A wanted effective hole mass among crystals that contain arsenic

Question: which of 12 crystals that contain arsenic reaches an effective hole mass of 0.22 mₑ, within 0.01 mₑ? Candidates are taken one by one and calculated with PBE in CP2K 2026.2. Before these calculations, the structures had been relaxed with r2SCAN. The band gap of each candidate is known from earlier calculations:

| candidate | band gap (eV) |
|---|---|
| Al2InAs2P (I-4m2) | 1.224 |
| Y2Mg3As4 (P-43m) | 1.333 |
| Al5In2As6P (Cm) | 1.239 |
| Al4Sb3As (Amm2) | 0.481 |
| Al3Sb2As (Cc) | 1.211 |
| Al4In2SbAs3P2 (Cm) | 0.809 |
| Al3Sb2As (Cm) | 0.760 |
| CrAsO4 (Cmcm) | 0.657 |
| Al3Ga3Sb4As2 (Cm) | 0.427 |
| Al6As5P (Pm) | 1.441 |
| Al7Ga2InSb6As4 (Pm) | 0.353 |
| Al3Ga4As7 (Cm) | 1.043 |

To choose among the candidates, we use what earlier results show for crystals that contain arsenic: a larger band gap mostly comes with a larger effective hole mass. First calculated: Y2Mg3As4, giving 0.45 mₑ. Above the target. Next is Al3Sb2As (Cc), with a band gap of 1.211 eV, which is smaller. The calculation gives 0.20 mₑ. The linear estimate from the last two results is a band gap of about 1.221 eV. The closest remaining candidate is Al2InAs2P (1.224 eV). It gives 0.20 mₑ. Since the value lies below the target, we take Al5In2As6P, whose band gap is larger at 1.239 eV. Its result is 0.22 mₑ. That matches the target 0.22 mₑ within the tolerance, and the search ends after four runs.